Among 12 films that contain oxygen, we look for one with an ionisation energy of 7.40 eV, to within 0.10 eV. Each candidate is calculated in turn with r2SCAN, using VASP.

Earlier calculations give the band gap of each candidate, as listed below.

\begin{tabular}{lrrr}
\hline
candidate & crystal structure & film & band gap (eV) \\
\hline
MgZnO2(11-20) & P-6m2 & 5.2 Å & 1.799 \\
ZrTiO4(110) & C2/m & 3.7 Å & 4.251 \\
YAuO2(10-10) & P6\_3/mmc & 15.3 Å & 2.963 \\
Li2SiO3(110) & Cmc2\_1 & 9.3 Å & 4.933 \\
LaCuSO(100) & P4/nmm & 3.9 Å & 1.580 \\
MnSeO3(100) & Pnma & 9.0 Å & 1.966 \\
Ag2O(111) & Pn-3m & 10.9 Å & 0.569 \\
HfGeO4(010) & Cmmm & 6.6 Å & 2.689 \\
WO3(11-20) & P6/mmm & 8.7 Å & 1.033 \\
Al4GeO8(001) & C2/m & 15.1 Å & 2.777 \\
ScInCu2O4(11-20) & P-3m1 & 6.5 Å & 0.852 \\
Zn2AgBO4(100) & I-42m & 11.8 Å & 1.048 \\
\hline
\end{tabular}

For films that contain oxygen, earlier results suggest that where the band gap is larger, the ionisation energy is mostly higher as well. That points us toward the next candidate.

The search begins with ScInCu2O4(11-20), whose ionisation energy turns out to be 4.55 eV. The value falls short, so we go to ZrTiO4(110), whose band gap of 4.251 eV is larger. We obtain 7.68 eV. Since the value is too high, we pick a candidate with a smaller band gap. That is YAuO2(10-10), at 2.963 eV, which yields 5.57 eV. The search closes here without finding the crystal. From what we have computed, and from the rule that steered us, its band gap ought to lie between 2.963 eV and 4.251 eV. There is, however, no remaining candidate in that range. Of everything tried, ZrTiO4(110) came closest, with 7.68 eV.